Question: at which strain along [0001] under uniaxial stress does the density of SrCuSb (P6_3/mmc) reach 5.756 g/cm³, within 0.008 g/cm³? Calculations with PET-MAD-S 1.6 in UPET 0.3.1 are used to answer it. The settings at which a run can be performed are -2, -1, 0, +1 and +2 %, and no intermediate values are available.

Starting point: 0 %, with a result of 5.792 g/cm³. So far the result is too high. It is known that stretching a crystal usually lowers its density. The next setting is therefore +2 %, and it yields 5.713 g/cm³.

A straight line through the last two runs reaches the target at about +0.9 %. The nearest available setting is +1 %, which gives 5.755 g/cm³. The value is within the tolerance. The search ends.